# Finding the biaxial strain in the (001) plane that gives AlRu (CsCl type) a set minimum optical phonon frequency

Find, with MACE-MPA-0 in MACE 0.3.16, the biaxial strain in the (001) plane that gives AlRu (CsCl type) a minimum optical phonon frequency of 271 cm⁻¹ within 2 cm⁻¹. The search is restricted to the settings -2.4, -1.2, +1.2 and +2.4 %.

Start at −2.4 %, which gives 305 cm⁻¹.

Since the first run, at an end setting, already gave a value that is too high, only one side is left. Next: +1.2 %, giving 272 cm⁻¹.

The target of 271 cm⁻¹ is met within the tolerance, and the search stops here.